The aim here is to find the share of Br replaced by I for which CuBr (zinc blende) has a band gap of 1.31 eV, to within 0.03 eV. Calculations were carried out with SIESTA at the PBEsol level. Runs are available at 0, 25, 50, 75 and 100 % and at no other settings.

The initial setting of 50 % results in 1.14 eV. This is too low, and since a single run does not indicate which direction to take, a second run was performed at 0 %. It gives 0.90 eV. The last two values, joined by a straight line, point to about 85 %. Since 75 % is the closest available setting, it was used next and gives 1.31 eV. With the target of 1.31 eV now matched within the tolerance, the search ends after three runs.